Search among crystals of space group Pca2_1 for a target density

This entry searches 12 crystals of space group Pca2_1 for a density of 7.3 g/cm³ within 0.1 g/cm³. Each candidate is calculated in turn with PET-MAD-S 1.6 in UPET. For every candidate the mean atomic mass is available beforehand:

| candidate | mean atomic mass (u) |
|---|---|
| AlBN2 | 16 |
| ZnSnN2 | 53 |
| NaGeNO | 31 |
| ZrO2 | 41 |
| In2AsP | 84 |
| CuSeS | 58 |
| BeSiN2 | 16 |
| PdSnS | 86 |
| ScAlN2 | 25 |
| TiS2 | 37 |
| CdHgS2 | 94 |
| GaAlN2 | 31 |

Within crystals of space group Pca2_1, earlier data link a higher mean atomic mass with a higher density in most cases. This guides the choice, and the rule is not applied beyond crystals of space group Pca2_1.

The search begins with BeSiN2, whose density comes out at 3.2 g/cm³. The next candidate, PdSnS, has a higher mean atomic mass of 86 u and gives 7.3 g/cm³. This matches the target of 7.3 g/cm³ within the tolerance, so the crystal is the one looked for.